We want to know at which share of Sc replaced by Al the maximum zone-centre vibration frequency of ScN (rock salt) comes to 691.35 cm⁻¹, allowing a deviation of 10.00 cm⁻¹. Calculations with r2SCAN in the unnamed code give the answer. Calculations are available at 0, 25, 50, 75 and 100 % and at no other settings.

As a starting point, we take 25 %. The result is 576.81 cm⁻¹. We are below the target, but one run cannot tell us the direction. A second run at 75 % gives 725.76 cm⁻¹. The target lies between the results at 25 % and 75 %, so the next run is at 50 %, between the two. It gives 651.58 cm⁻¹. Since 50 % and 75 % are neighbours and their results bracket 691.35 cm⁻¹ without either being close enough, no setting satisfies the tolerance. We report 75 % as the closest, with 725.76 cm⁻¹, and note that linear interpolation gives about 63 % for the target.